**Finding the thickness of a film with (001) faces that gives SrS (rock salt) the electron affinity I want**

To find the thickness of a film with (001) faces at which SrS (rock salt) has an electron affinity of 2.29 eV (within 0.01 eV), I ran a series of PBEsol calculations with VASP 6.6.1. Runs are only possible at 9, 12, 14.9 and 17.9 Å, so the answer has to come from one of those settings.

The first run, at 9 Å, gives 2.15 eV. The first run used the setting at the very end of the range, and its result was too low, so the search continued with the settings on the only side left, beginning with 14.9 Å. It gave 2.26 eV.

The direction was right, but the step was too small. Going further, to 17.9 Å, yields 2.29 eV. The run at 17.9 Å gives 2.29 eV, which satisfies the target, and the search ends after three runs.